Among 13 films that contain germanium, one is sought whose ionisation energy equals 4.575 eV within 0.080 eV. The candidates are calculated one after the other with PBEsol in VASP 6.6.1. Earlier calculations provide the band gap for every candidate, as shown below.

```
candidate          crystal structure              film  band gap (eV)
Li2GeO3(100)                  Cmc2_1             9.6 Å            3.7
MgGeAs2(010)                  Pna2_1             4.2 Å            1.3
SiGe(10-10)                 wurtzite   6.8 Å, H-capped            1.0
GeSnTeSe(11-20)                  R3m             6.3 Å            0.3
SiGe5C2(11-20)                  P3m1             7.2 Å            0.3
Sc2Ge2Te3Se2(010)                 Cm             8.5 Å            0.8
Ge5Sn(010)                      Imm2  12.4 Å, H-capped            0.2
GeO2(001)                       Pbcn             9.6 Å            2.3
GeSn(110)                zinc blende   4.3 Å, H-capped            1.5
GePbSeS(110)                  Pmn2_1             7.6 Å            0.6
Si3GeC2(100)                    Imm2             9.6 Å            0.6
Ge2PNO(010)                       Cc            12.4 Å            1.3
Ge2SnTe3(010)                     Cm             4.2 Å            0.4
```

Earlier results for films that contain germanium show that those with a larger band gap mostly have a higher ionisation energy. This guides the choice of candidates. The first candidate is GePbSeS(110), whose ionisation energy comes out as 4.260 eV. Since the value is too low, a candidate with a larger band gap is chosen, namely SiGe(10-10) (1.0 eV). The calculation gives 4.533 eV. This crystal is therefore the one sought, and the search ends.